We look for the pressure at which the volume per atom of Si3Ge3N8 (P-6) equals 11.4 Å³, allowing a tolerance of 0.1 Å³. The answer comes from calculations with MACE-MPA-0 in MACE 0.3.16. For this question, results exist at 0, 5, 10, 15 and 20 GPa only.

Run one is made at 0 GPa. It gives 11.6 Å³. Because pressure lowers the volume per atom, a result that is too high tells us which side to search on. The next run uses 10 GPa and gives 11.1 Å³. The last two results, joined by a straight line, reach the target at about 4.0 GPa. Taking the nearest available setting, 5 GPa, gives 11.3 Å³. That result is close enough to the target of 11.4 Å³, and no further runs are needed.

The following table gathers the runs from the text above, kept in the order in which they were done.

| pressure (GPa) | volume per atom (Å³) |
|---|---|
| 0 | 11.6 |
| 10 | 11.1 |
| 5 | 11.3 |